## On the strain along [001] under uniaxial stress required for a given volume per atom of Ge5C3 (P-43m)

The question considered here is which strain along [001] under uniaxial stress gives Ge5C3 (P-43m) a volume per atom of 14.942 Å³, to within 0.010 Å³. It is answered with PBE calculations carried out in VASP 6.6.1. The set of settings at which calculations were possible is limited to -2, -1, 0, +1 and +2 %.

The starting point is 0 %, for which the calculation returns 14.789 Å³. At this stage the result is too low. It is known that stretching a crystal usually gives it more volume, and the search therefore moves to +1 %. This setting gives 14.863 Å³.

On a linear estimate from the last two points, the target should be reached at roughly +2.1 %. At +2 %, the nearest setting available, the calculation gives 14.944 Å³. With this result inside the tolerance, the search is complete after three runs.